Matching a required surface energy within films that contain zinc

I want to find which of the 17 films that contain zinc reaches a surface energy of 0.818 J/m², within 0.030 J/m². To answer this I calculate one candidate at a time with SevenNet-l3i5 in SevenNet. Earlier calculations give the mean nearest-neighbour distance for each candidate, as follows.

| candidate | crystal structure | film | mean nearest-neighbour distance (Å) |
|---|---|---|---|
| Li3Zn2SbO6(010) | C2/m | 4.6 Å | 1.9732 |
| Mg5ZnO6(100) | C2/m | 19.0 Å | 2.1219 |
| ZnPtAs2(11-20) | R3m | 8.2 Å | 2.4330 |
| ZnPbPN(11-20) | P3m1 | 3.8 Å | 2.0877 |
| Mg2Zn3TeSe4(11-20) | R3m | 6.2 Å | 2.4920 |
| MnZnS2(11-20) | P3m1 | 5.8 Å | 2.3225 |
| ScZnAlO4(11-20) | R3m | 8.0 Å | 1.9086 |
| Mg4ZnO5(110) | I4/m | 14.2 Å | 2.0623 |
| Zn2CdS3(100) | Cmc2_1 | 5.9 Å | 2.3258 |
| MgZnSe2(10-10) | P6_3mc | 3.5 Å | 2.4367 |
| Zn2SnO4(010) | Pbam | 14.6 Å | 1.9678 |
| MgZn3O4(11-20) | P3m1 | 6.6 Å | 1.9305 |
| Zn5TeS4(100) | I-4m2 | 7.9 Å | 2.3388 |
| ZnS(11-20) | P6_3mc | 7.6 Å | 2.2938 |
| Zn2CdO3(100) | Cmc2_1 | 5.1 Å | 1.9553 |
| Mg3ZnO4(110) | P4/mmm | 4.2 Å | 2.1273 |
| BaZnSO(100) | Cmcm | 5.9 Å | 2.2469 |

Earlier results for films that contain zinc show that those with a larger mean nearest-neighbour distance mostly have a lower surface energy. This relation guides the choice among the candidates. The first calculation, for ZnS(11-20), gives a surface energy of 0.417 J/m². Since the result is below the target, I picked a crystal with a smaller mean nearest-neighbour distance: Mg4ZnO5(110), at 2.0623 Å. It gives 1.464 J/m². Linear estimate from the last two results: a mean nearest-neighbour distance of about 2.2051 Å. Nearest remaining candidate: BaZnSO(100), with 2.2469 Å. Result: 0.556 J/m². The straight line through the last two results meets the target near a mean nearest-neighbour distance of 2.1936 Å, so I ran Mg3ZnO4(110), whose mean nearest-neighbour distance of 2.1273 Å is the closest left. It gives 0.783 J/m². A straight line through the last two results puts the target at a mean nearest-neighbour distance of about 2.1089 Å. Of the remaining candidates, Mg5ZnO6(100) comes nearest (2.1219 Å), and it gives 0.830 J/m². Mg5ZnO6(100) meets the target with 0.830 J/m², after five runs.